## Determination of the biaxial strain in the (10-10) plane that gives Co2PdSi6 (P-3m1) a prescribed density

The density of Co2PdSi6 (P-3m1) depends on the biaxial strain in the (10-10) plane. The setting at which it reaches 5.64 g/cm³, within 0.01 g/cm³, is located here by calculations with LDA in VASP. Only the settings -4.5, -3, -1.5 and 0 % are accessible to calculation.

The initial run is made at 0 %. It gives 5.45 g/cm³. The next run uses −3 % and gives 5.56 g/cm³. This setting was chosen because the value so far was too low, and stretching a crystal usually lowers its density. Drawing a straight line through the two most recent results, one expects the target at roughly −5.2 %. At −4.5 %, the nearest setting to this, the value is 5.64 g/cm³. The result is thus close enough to the target, and the search is complete after three runs.

The table below records each run in the sequence in which it was performed.

```
strain (%),density (g/cm³)
0,5.45
-3,5.56
-4.5,5.64
```